# Screening crystals that contain indium for a target band gap

The search covers 15 crystals that contain indium. The target is a band gap of 0.686 eV with a tolerance of 0.070 eV, and each candidate is calculated singly with r2SCAN in the unnamed code.

Previous calculations have determined the mean nearest-neighbour distance of all candidates. The table gives these results.

| candidate | structure | mean nearest-neighbour distance (Å) |
|---|---|---|
| AlInP2 | P4/mmm | 2.6455 |
| GaInGeO4 | R3m | 2.0024 |
| GaIn3Sb2As2 | P-4m2 | 2.6617 |
| InBSbN | R3m | 1.8928 |
| In6SbAsP4 | Cm | 2.5849 |
| Al2GaInP4 | Pm | 2.3840 |
| Al2In2AsP3 | Cmm2 | 2.4408 |
| MgGaInSnN4 | Pm | 2.0204 |
| AlGaInAs3 | Cc | 2.4805 |
| In5As2P3 | Cm | 2.5753 |
| Zr3InN4 | Pm-3m | 2.3122 |
| YGaIn2N4 | Cm | 2.0670 |
| In2Au3 | P-3m1 | 2.7954 |
| K2InBO4 | F-43m | 1.9963 |
| In7Au4Pd | P-43m | 2.8112 |

Earlier work on crystals that contain indium links the mean nearest-neighbour distance to the band gap inversely. Where the mean nearest-neighbour distance is larger, the band gap mostly falls. This guides the selection.

GaIn3Sb2As2 is calculated first. The result is 0.000 eV. Too low a value calls for a smaller mean nearest-neighbour distance. The candidate Al2GaInP4, with 2.3840 Å, is calculated next and gives 1.640 eV. A straight line through the last two results puts the target at a mean nearest-neighbour distance of about 2.5455 Å. Of the remaining candidates, In5As2P3 comes nearest, with 2.5753 Å. It gives 0.611 eV. The value falls short of the target, so the search moves to a smaller mean nearest-neighbour distance. The next candidate, AlGaInAs3, has 2.4805 Å. It yields 1.124 eV. The search ends without a match. The results so far and the rule that guided the search put the mean nearest-neighbour distance of the wanted crystal between 2.4805 Å and 2.5753 Å. None of the untried candidates falls in that range. The closest result was that of In5As2P3, at 0.611 eV.